## Which pressure brings the minimum direct gap of BN (P6_3/mmc) to a set value

We look for the pressure that brings the minimum direct gap of BN (P6_3/mmc) to 4.848 eV, allowing a deviation of 0.020 eV. The runs are G0W0@LDA calculations carried out in ABINIT 10.8.3. All structures had been relaxed with rev-vdW-DF2 before the properties were calculated with a different method. Here the available settings are 0, 1, 2 and 4 GPa, and results exist for no others.

A first calculation at 0 GPa yields 4.981 eV. We started at one end of the available settings, and the value there is too high. Only the settings on the opposite side can help, so the next run uses 2 GPa and yields 4.720 eV.

On a straight line through the last two points, the target lies at about 1.0 GPa. The closest setting we can use is 1 GPa, and there the result is 4.839 eV. With this result inside the tolerance, the search is finished.